Among 10 crystals that contain tantalum, the search is for a crystal with an effective hole mass of 1.178 mₑ, allowing 0.070 mₑ. Each candidate's effective hole mass is computed in turn with PBE in VASP.

The table below lists the candidates together with their minimum direct gap, as obtained in earlier calculations.

\begin{tabular}{lrr}
\hline
candidate & structure & minimum direct gap (eV) \\
\hline
TaAlPb2O6 & P4/mmm & 1.6 \\
LaTaN2F2 & Cmc2\_1 & 2.7 \\
Ta2O5 & Cm & 3.1 \\
ScTaO4 & P2\_1/c & 3.7 \\
LaTaPb2O6 & R3 & 2.4 \\
TaAg2AsO6 & R-3 & 1.4 \\
Na2TaNbO6 & C2 & 3.9 \\
TaCu3Se4 & P-43m & 2.0 \\
TaInO4 & P2/c & 3.7 \\
TaAlO4 & Cmmm & 1.9 \\
\hline
\end{tabular}

Previous results for crystals that contain tantalum reveal that the minimum direct gap and the effective hole mass tend to rise together, those with a larger minimum direct gap mostly having a larger effective hole mass. This helps to narrow the search.

Calculated first, Na2TaNbO6 has an effective hole mass of 2.442 mₑ. Since the value is too high, the next candidate should have a smaller minimum direct gap. TaCu3Se4, with 2.0 eV, gives 0.657 mₑ. Linear estimation gives a minimum direct gap of about 2.6 eV for the target. Among the candidates left, LaTaN2F2 lies nearest at 2.7 eV, and its result is 1.737 mₑ. The target should lie near a minimum direct gap of 2.3 eV, by a straight line through the last two results. LaTaPb2O6 has 2.4 eV, the nearest value left. The calculation gives 1.413 mₑ. After four runs, the search closes without a match. Taken together with the rule that guided it, the results point to a crystal whose minimum direct gap lies between 2.0 eV and 2.4 eV, yet none of the remaining candidates falls in that range. The nearest result was that of LaTaPb2O6, at 1.413 mₑ.